### Selection of a crystal by effective electron mass from crystals of four elements

Which of 12 crystals of four elements had an effective electron mass of 0.8 mₑ, to within 0.1 mₑ, was determined by calculating one candidate at a time with optB88-vdW in SIESTA 5.4.2. Structural relaxation had been carried out earlier with a different method, PBE. Before the search, the band gap of each candidate was known from earlier calculations. The values were these.

| candidate | structure | band gap (eV) |
|---|---|---|
| La2LuAlO6 | P4/mmm | 1.355 |
| MgHgW2O8 | P2 | 2.527 |
| Si2GeSnO8 | Cmmm | 2.025 |
| SiGeTeS3 | P2 | 1.696 |
| Si2GeSn3N8 | Pm | 1.095 |
| SiGeSn2O8 | P2/m | 0.930 |
| SrHf2PbO6 | I4mm | 3.323 |
| AlGa2In3P6 | Pm | 1.006 |
| Al5In2BN8 | P3m1 | 1.073 |
| MgCdW2O8 | P2 | 2.977 |
| YScGa2N4 | R3m | 0.721 |
| AlGa3In2P6 | Pm | 1.073 |

Among crystals of four elements, a larger band gap had mostly gone with a larger effective electron mass in earlier results, and the candidates were chosen accordingly. The search started with MgCdW2O8, for which the result was 2.3 mₑ. The result exceeded the target, and Si2GeSn3N8, whose band gap was 1.095 eV, was chosen for its smaller band gap. It gave 0.2 mₑ. A straight line through the last two results put the target at a band gap of about 1.633 eV. Of the remaining candidates, SiGeTeS3 (1.696 eV) came nearest and gave 0.8 mₑ. This crystal was the one sought, and no further candidates were examined.